The task was to find the biaxial strain in the (010) plane that brought the band gap of AlInO3 (Cm) to 1.788 eV, within 0.020 eV. Each run was a PBE calculation done in VASP. We could only run calculations at -1, 0, +1 and +2 %, so we limited the search to these settings.

At 0 %, the first calculation gave 1.904 eV.

Too high. One run did not tell us the direction, so we made a second one at +1 % and got 1.787 eV. This met the target of 1.788 eV within the tolerance, so we stopped.